# Screening of crystals of three elements for a given minimum direct gap

From a set of 9 crystals of three elements, a crystal with a minimum direct gap of 2.072 eV, within 0.100 eV, is to be found. For this, r2SCAN+D3(BJ) calculations in the unnamed plane-wave code are carried out on one candidate after another. The table below lists the mean nearest-neighbour distance of each candidate, as obtained in earlier calculations.

\begin{tabular}{lr}
\hline
candidate & mean nearest-neighbour distance (Å) \\
\hline
AlBN2 (Imm2) & 1.622 \\
Si7SnC8 (P3m1) & 1.890 \\
Sb4TeSe5 (Cm) & 2.830 \\
Si4GeC5 (R3m) & 1.888 \\
ZrSnS4 (P2/m) & 2.554 \\
Zr3TiSe8 (Pmm2) & 2.562 \\
Al2AsP (P-4m2) & 2.392 \\
Th2SeS5 (Pm) & 2.506 \\
W2MoS6 (P3m1) & 2.403 \\
\hline
\end{tabular}

The choice of the next candidate is guided by earlier results for crystals of three elements, in which a larger mean nearest-neighbour distance is mostly accompanied by a smaller minimum direct gap.

The first candidate is Sb4TeSe5, with a calculated minimum direct gap of 0.293 eV. Because the result lies below the target, the choice falls on a crystal with a smaller mean nearest-neighbour distance, namely Si7SnC8 (1.890 Å). The calculated value is 2.861 eV. As the value is too high, a candidate with a larger mean nearest-neighbour distance is selected, namely Al2AsP, with 2.392 Å. Its result is 1.797 eV. The search was closed after three runs. The range in which the sought mean nearest-neighbour distance should lie, 1.890 Å to 2.392 Å, was inferred from the accumulated results and the guiding rule. No untried candidate falls within it. The closest result was 1.797 eV, obtained for Al2AsP.